Search among crystals that contain zinc for a crystal with a given mean nearest-neighbour distance

Among 16 crystals that contain zinc, a crystal with a mean nearest-neighbour distance of 2.544 Å, within 0.020 Å, was sought. Candidates were calculated one after another using vdW-DF-C09 in SIESTA 5.4.2.

For each candidate, the mean atomic mass was known beforehand:

| candidate | mean atomic mass (u) |
|---|---|
| ZnMoO4 (C2/c) | 38 |
| ZnCuO2 (P4/mmm) | 40 |
| MgZn5Te3S3 (P31m) | 69 |
| VZn3 (Cu3Au type) | 62 |
| Mg2Zn2CdSe5 (Imm2) | 69 |
| MgZnCd2Se4 (Cm) | 79 |
| MgZn2SeS2 (P3m1) | 50 |
| Ca2ZnN2 (I4/mmm) | 35 |
| MgZn2O3 (I-4m2) | 34 |
| Zn5SeS4 (R3m) | 53 |
| Zn2SeS (R3m) | 60 |
| MgZn2O3 (P3m1) | 34 |
| KZnF3 (cubic perovskite) | 32 |
| ZnGeO3 (R3m) | 37 |
| Ca4ZnCdN4 (Cmmm) | 39 |
| ZnNiCu2 (P4/mmm) | 63 |

In earlier results for crystals that contain zinc, a larger mean nearest-neighbour distance was mostly found where the mean atomic mass was higher. This trend guided the search.

KZnF3 was calculated first and gave 2.199 Å.

The result was below the target, so the next candidate had a higher mean atomic mass. This was Zn5SeS4 (53 u), which gave 2.351 Å.

Since the last result fell short of the target, ZnNiCu2 was tried next, as its mean atomic mass of 63 u was higher. It gave 2.497 Å.

To bring the value up toward the target, MgZn5Te3S3 was taken next for its higher mean atomic mass of 69 u. The result was 2.425 Å.

The result for MgZn5Te3S3 did not follow the rule of thumb and moved away from the target. Mean atomic mass was evidently not all that mattered, and further candidates were calculated. Being too low, the value called for a crystal with a higher mean atomic mass. MgZnCd2Se4, at 79 u, was chosen and gave 2.544 Å.

This crystal was accepted as the one sought, which ended the search.